## A crystal with a prescribed density from among crystals of three elements

The question here is which of 8 crystals of three elements has a density of 4.073 g/cm³, to within 0.090 g/cm³. I calculated the density of the candidates one after another with rigid-ion Morse, using LAMMPS 22 Jul 2025. The table below gives the known mean atomic mass of every candidate.

```
candidate  structure  mean atomic mass (u)
GeSnO4          Pnc2                    43
Ti3SnO8         C222                    33
MgZrO3        I4/mcm                    33
Zn2SnO4         Cmmm                    45
ZnSiO3           R3c                    28
TiMnO3           R-3                    30
MgAl2O4       spinel                    20
MgZnO2        Pna2_1                    30
```

I chose candidates using a trend seen in earlier results for crystals of three elements: those with a higher mean atomic mass mostly also have a higher density.

I began with GeSnO4 and found a density of 6.649 g/cm³.

With the result too high, I selected MgAl2O4, which has a lower mean atomic mass of 20 u. It yielded 3.594 g/cm³.

With the result too low, I selected ZnSiO3, which has a higher mean atomic mass of 28 u. It yielded 5.307 g/cm³.

The search did not yield a crystal with the target value of 4.073 g/cm³. From the trend in my results and the rule I followed, the mean atomic mass of such a crystal should lie between 20 u and 28 u, but no candidate that I have not yet computed falls there. The closest was MgAl2O4, with 3.594 g/cm³.